# Identifying a crystal with a given bulk modulus among crystals that contain magnesium

Which of 13 crystals that contain magnesium has a bulk modulus of 127 GPa, within 3 GPa? The bulk modulus is calculated for one candidate at a time with SevenNet-l3i5 in SevenNet.

The table below lists the formation energy of the candidates, as obtained in earlier calculations.

| candidate | structure | formation energy (eV/atom) |
|---|---|---|
| Mg3Zn2O5 | R-3m | -2.1395 |
| MgZnO2 | Pmn2_1 | -2.0227 |
| MgZn3Se4 | P3m1 | -0.8379 |
| Mg3BN3 | P4/mmm | -0.8740 |
| MgZn4O5 | Cm | -1.6717 |
| Li3Mg2In2Ni | P-4m2 | -0.2439 |
| Mg6Si2B | P-62m | 0.0663 |
| MgZn2Se3 | I-4m2 | -0.8851 |
| Mg2Bi3SbO12 | Cmm2 | -1.3655 |
| MgZn5Cd2O8 | Pm | -1.4519 |
| Mg4ZrGeO8 | C2/m | -2.5799 |
| LiMg2In2Ni3 | P-4m2 | -0.2391 |
| MgZn4Te2Se3 | R3m | -0.6633 |

The choice of the next candidate follows a tendency seen in earlier results for crystals that contain magnesium, where a higher formation energy mostly goes with a lower bulk modulus. We start with Mg4ZrGeO8, which gives 133 GPa. This is too high, so a crystal with a higher formation energy comes next: Mg3Zn2O5, whose formation energy is -2.1395 eV/atom. It gives 154 GPa. Against the expected trend, Mg3Zn2O5 moves the result away from the target, which shows that the formation energy is not all that counts. We continue the search. With the result above the target, we continue with MgZn4O5, whose formation energy is higher at -1.6717 eV/atom. It gives 129 GPa. This crystal is therefore the one that was sought, and the search ends after three runs.